We ask what share of In replaced by Al brings the lattice parameter a of InSb (rock salt) to 5.9635 Å, allowing a deviation of 0.0200 Å. The answer is sought through calculations with PBEsol in VASP. The calculations, however, can be carried out only at the settings 0, 25, 50, 75 and 100 %, and the answer must therefore be sought among these values.

At 50 %, the starting point, the result is 5.8812 Å. The value is below the target, and a single run leaves open which way to go. A further run is therefore made at 25 %, with the result 5.9614 Å. The result falls within the tolerance of the target, and the search is complete after two runs.